Exercise: choosing from crystals of space group R3 by shear modulus

The target was a shear modulus of 102.46 GPa, with a tolerance of 2.00 GPa, and the candidates were 12 crystals of space group R3. Each run used SevenNet-l3i5 in SevenNet and covered a single candidate. Earlier calculations had given the volume per atom for every candidate. These values are collected in the following table.

```
candidate,volume per atom (Å³)
LuSc2AlO6,11.395
Ni8Si7Ge,11.705
Zn3TeO6,11.252
LiHf2BiO6,13.237
YScAl2O6,10.904
Mg2SiGeO6,9.546
Co3IrSi3Ge,11.999
Lu2GaInO6,12.602
LaLuYScO6,16.051
AlFe3O6,10.065
GaIn5N6,15.297
Fe2RuSbO6,11.447
```

For crystals of space group R3, earlier results indicated that a larger volume per atom mostly went with a lower shear modulus. We used this to choose among the candidates.

1. A first run was made for LiHf2BiO6, giving 52.33 GPa.
2. Since the value was below the target, the search moved to a smaller volume per atom with Mg2SiGeO6, at 9.546 Å³, which gave 101.30 GPa.

With the value inside the tolerance around the target of 102.46 GPa, this crystal was the answer, found after two runs.